Task: find which of 10 crystals of space group Pmm2 has a mean nearest-neighbour distance of 2.5137 Å within 0.0300 Å, calculating the mean nearest-neighbour distance with r2SCAN+rVV10 in the unnamed code for one candidate at a time. Already available for all candidates is the mean atomic mass:

| candidate | mean atomic mass (u) |
|---|---|
| Re3WO12 | 58.4 |
| HfGeSn2O8 | 51.4 |
| Cs2MgPbBr6 | 97.7 |
| CaZr2PbO6 | 52.6 |
| Zr2SnPbO6 | 60.4 |
| Nb2WMoSe6S2 | 83.6 |
| Si5Pb3 | 95.3 |
| BaSrTi2O6 | 41.7 |
| TiTaMo2Te8 | 120.1 |
| ReMo3S8 | 60.9 |

Among crystals of space group Pmm2, a higher mean atomic mass has mostly gone with a larger mean nearest-neighbour distance in earlier results, and the choice follows this.

The first candidate is BaSrTi2O6, with a mean nearest-neighbour distance of 2.0785 Å. The result is too low. Nb2WMoSe6S2, with the higher mean atomic mass of 83.6 u, follows and gives 2.5018 Å. This matches 2.5137 Å within the tolerance, so this crystal is the one looked for.